At which biaxial strain in the (001) plane does the volume per atom of CdSi2SnO7 (C2) reach 12.539 Å³, within 0.020 Å³? Calculations with MACE-MPA-0 in MACE answer this. Each run must use one of the following settings: -1.5, -0.75, 0, +0.75 and +1.5 %.

At 0 %, the first calculation gives 12.365 Å³.

The current value is too low. Since stretching a crystal usually gives it more volume, the next run uses +1.5 %, which gives 12.540 Å³. The result lies within the tolerance of the target, and the search stops after two runs.